# Finding the biaxial strain in its plane that gives ZrHf2S6 (single layer) a chosen electron affinity

The electron affinity of ZrHf2S6 (single layer) is to be brought to 5.48 eV, within 0.01 eV, by a suitable choice of biaxial strain in its plane. The calculations use rev-vdW-DF2 in CP2K 2026.2. Structural relaxation had been done earlier, with PBEsol. Runs are possible at -2, -1, 0, +1 and +2 %, and not at any setting in between.

The result of the first run, at 0 %, is 5.39 eV. The value is too low, but one run alone does not show the direction. A run at +2 % follows and gives 5.30 eV. The last two results, joined by a straight line, reach the target at about −2.0 %. A run at −2 %, the nearest setting, gives 5.48 eV. This result, 5.48 eV at −2 %, lies within the tolerance, and the search ends after three runs.